One candidate at a time, the elastic constant C13 is calculated with MACE-MPA-0 in MACE until one of 12 crystals that contain platinum gives 125.63 GPa within 4.00 GPa.

Candidates and their volume per atom from prior calculations:

```
candidate,volume per atom (Å³)
Pd4PtGe (P-6m2),15.58
PtRu5 (P-3m1),14.30
FeCo3Pt4 (P-4m2),13.69
Ni2PtSi6 (I4/mmm),14.46
Al3Pt4Ir (P3m1),14.93
Al5NiCuPt2 (P3m1),16.63
CoPtSi4 (P4/mmm),14.55
Co2PtRuSi8 (P4/mmm),14.23
Al6CoPt (P-6m2),14.95
FeCoNi9Pt (P4mm),11.47
CuPtS2 (P-3m1),16.04
MnPdPt2 (P4mm),15.24
```

Guide for the search: in crystals that contain platinum, earlier results pair a larger volume per atom mostly with a lower elastic constant C13.

1. First candidate: FeCoNi9Pt, with an elastic constant C13 of 172.53 GPa.
2. Since the value is above the target, FeCo3Pt4 follows, with its larger volume per atom of 13.69 Å³. It gives 191.22 GPa.
3. Against the rule of thumb, FeCo3Pt4 lands further from the target. The volume per atom alone does not decide the result. Since the value is above the target, CuPtS2 follows, with its larger volume per atom of 16.04 Å³. It gives 79.66 GPa.
4. Straight-line estimate: volume per atom 15.07 Å³. Next: Al6CoPt, at 14.95 Å³. Result 60.30 GPa.
5. The result for Al6CoPt moved away from the target, against the rule of thumb. The volume per atom is not all that counts. A smaller volume per atom should raise the result. Candidate Co2PtRuSi8 (14.23 Å³) gives 153.94 GPa.
6. From a linear estimate the target lies at a volume per atom of about 14.45 Å³. Ni2PtSi6, with 14.46 Å³, comes nearest of those left and gives 128.23 GPa.

That matches the target within tolerance. The search ends with this crystal.